The question here is which of 9 crystals that contain vanadium has a degree of spin polarisation near the Fermi level of 98 %, within 2 %. The degree of spin polarisation near the Fermi level is calculated one candidate at a time with WC in SIESTA 5.4.2. The crystal structures used here had been relaxed beforehand with r2SCAN. To guide the choice, the table below gives the known mean atomic mass of every candidate.

| candidate | mean atomic mass (u) |
|---|---|
| NbVO4 (Cmmm) | 34.64 |
| RbV2SbO6 (I-42m) | 40.51 |
| TiVO3 (cubic perovskite) | 29.36 |
| V2Zn5In (C222) | 67.95 |
| VCdO3 (I4/mcm) | 42.27 |
| V2Zn5Al (C222) | 56.97 |
| V3Pd3Pt2Ge2 (P3m1) | 100.75 |
| V2Zn5Pt (C222) | 77.98 |
| VO2 (rutile) | 27.65 |

Earlier results for crystals that contain vanadium show that those with a higher mean atomic mass mostly have a lower degree of spin polarisation near the Fermi level. This guides the choice of the next candidate. Starting with RbV2SbO6, we obtain a degree of spin polarisation near the Fermi level of 81 %. That is below the target, so we choose VO2, whose mean atomic mass of 27.65 u is lower. It gives 97 %. This crystal is the one sought, and the search ends with two runs in total.